For MgZnO2 (C2/m), we seek the strain along [001] under uniaxial stress that brings the band gap to 2.076 eV, allowing a deviation of 0.007 eV. The values come from Quantum ESPRESSO calculations with PBEsol. Calculations are available at -1, 0, +1 and +2 % and at no other settings.

The first run, at 0 %, gives 2.188 eV. Too high as it stands, the result leaves open which direction to take, so a second calculation follows at -1 %. It yields 2.228 eV. According to a straight line through the two most recent results, the target lies at about +2.8 %. Since the nearest setting available is +2 %, the next run is made there and gives 2.081 eV. Since this falls within the tolerance, the search is complete.